For NbWMo2S8 (Pmm2), the pressure is sought at which the lattice parameter c equals 5.482 Å to within 0.005 Å. Each run uses PBE+D3(BJ) in GPAW 26.7.0. The available settings are limited to 0, 1.5, 3 and 6 GPa.

A first calculation at 0 GPa gives 5.531 Å.

It is known that pressure usually shortens the lattice parameters. With the value so far too high, the search moves to 1.5 GPa, which yields 5.506 Å.

A linear estimate from the last two runs places the target near 2.9 GPa. The closest setting that can be run is 3 GPa, and it gives 5.482 Å.

With this result inside the tolerance, the search is complete after three runs.